The task: find the pressure at which Al2O3 (corundum) has a shortest interatomic distance of 1.852 Å, within 0.001 Å. We use PBEsol in the unnamed code for each run. The calculations can be done at -2, -1, 0, 0.9, 2.1, 4.5, 9, 15, 22.5 and 30 GPa. No other settings are available.

We start at 9 GPa. The result is 1.840 Å. The last value was too low. Since pressure usually brings the atoms closer together, the right move is toward 0 GPa. The result there is 1.861 Å.

The linear estimate from the last two runs is about 3.86 GPa. The nearest setting is 4.5 GPa. There we get 1.850 Å. Now we know the target lies between 0 GPa and 4.5 GPa. The next run is at 2.1 GPa. It gives 1.856 Å. Neither 2.1 GPa nor 4.5 GPa gives a result within the tolerance. These two settings sit next to each other, and 1.852 Å lies between what they give. So there is no setting left to try. The nearest result comes from 4.5 GPa: 1.850 Å. Joining the two results with a straight line gives about 3.70 GPa for the target.